**A worked search through crystals that contain oxygen for a given band gap**

The question is which of 14 crystals that contain oxygen has a band gap of 1.627 eV, within 0.100 eV. It is answered by calculating the band gap of the candidates one by one, with LDA in SIESTA 5.4.2. For each candidate, the formation energy has been calculated before. The values are as follows.

| candidate | structure | formation energy (eV/atom) |
|---|---|---|
| Nb2O5 | Pmmn | −3.035 |
| Sr2RuSnO6 | I4/m | −2.408 |
| NbWMo2O8 | P1 | −2.457 |
| LiTaO3 | R-3 | −3.091 |
| MgSi2O4 | Imma | −2.616 |
| V2O5 | Pmm2 | −2.568 |
| LiFeAsO4 | Pnma | −1.646 |
| Na2TaNbO6 | P4/mmm | −2.974 |
| HfTiPb2O6 | P4/mmm | −2.908 |
| Mg5CdO6 | P-6m2 | −2.783 |
| BaHfAl2O6 | P4/mmm | −3.417 |
| FeHgPd2O4 | C2/m | −0.874 |
| PdPbO2 | Imma | −1.093 |
| Sc2TaNbO8 | P1 | −3.635 |

Earlier results for crystals that contain oxygen show that those with a higher formation energy mostly have a smaller band gap. This is used to guide the choice of the next candidate.

The calculation is first made for Sr2RuSnO6, giving 0.000 eV.

The result lies below the target. For this reason BaHfAl2O6 is taken next, as its formation energy is lower (−3.417 eV/atom). A value of 2.017 eV is obtained.

If a straight line is drawn through the last two results, the target is expected at a formation energy of about −3.222 eV/atom. The closest candidate left is LiTaO3 (−3.091 eV/atom), for which 4.381 eV is obtained.

The result for LiTaO3 has moved away from the target, against the rule of thumb. So formation energy is not all that counts, and the search is continued. A higher formation energy should bring the value down, so NbWMo2O8 is chosen, with −2.457 eV/atom. Its result is 0.000 eV.

From the last two results, a straight line suggests a formation energy of about −2.692 eV/atom. The candidate closest to this is MgSi2O4, with −2.616 eV/atom, and a value of 1.236 eV is found.

A lower formation energy should bring the value up, so HfTiPb2O6 is chosen, with −2.908 eV/atom. Its result is 1.596 eV.

This result lies within the tolerance, and the search among the crystals is stopped here after six runs.